## Matching a wanted density of states near the Fermi level within crystals of space group P4/mmm

We seek a crystal among 13 crystals of space group P4/mmm with a density of states near the Fermi level of 0.78 states/eV per atom, within 0.02 states/eV per atom. The density of states near the Fermi level is computed for one candidate at a time. The calculations use PBE in CP2K 2026.2. The geometry of each crystal was first relaxed with PBEsol. For every candidate, the mean atomic mass is already known. It is listed below.

```
candidate,mean atomic mass (u)
SrAl2SnO6,35.63
Fe4Co3Rh,62.89
Ti2AlRu,55.95
LiMgPt6,150.22
K2ZrWS6,54.56
Sr2TiVO6,37.00
FeCo2Ni,58.10
Ti2NbAl5,40.44
Ti2Ta2NbIr5,151.16
Sr2Ir2O5,71.07
Y2CdPdSn4,108.94
Sr2HfRuO6,55.08
PdMoSi2,64.64
```

For crystals of space group P4/mmm, mean atomic masses and densities of states near the Fermi level mostly rise together in earlier results. So a higher mean atomic mass points to a higher density of states near the Fermi level. The choice follows this rule.

SrAl2SnO6 is calculated first. Its density of states near the Fermi level is 0.23 states/eV per atom. The result lies below the target. So we move to a higher mean atomic mass. Y2CdPdSn4, with 108.94 u, gives 0.45 states/eV per atom. This is too low. So a crystal with a higher mean atomic mass comes next. That is Ti2Ta2NbIr5, with a mean atomic mass of 151.16 u. It gives 0.78 states/eV per atom. 0.78 states/eV per atom is close enough to 0.78 states/eV per atom. So Ti2Ta2NbIr5 is the answer, found after three runs.